The minimum direct gap of Rb2CdPbCl6 (P4/mmm) as a function of the pressure

This search aims to find the pressure at which Rb2CdPbCl6 (P4/mmm) attains a minimum direct gap of 2.38 eV, to within 0.03 eV, using HSE06@PBE calculations in GPAW. All structures had previously been relaxed with PBEsol, a different method from the one used for the properties. Only the settings 0, 1.5, 3 and 4.5 GPa were available for the calculations, and any answer must be drawn from them.

We begin at 0 GPa, which yields 3.03 eV.

With the first run at a limit of the range and its value too high, the search could move in one direction only. It turned next to 3 GPa, and the result was 2.57 eV.

Following a linear estimate of about 4.2 GPa from the last two runs, we take the closest available setting, 4.5 GPa, which gives 2.37 eV.

The result falls within the tolerance, which ends the search after three runs.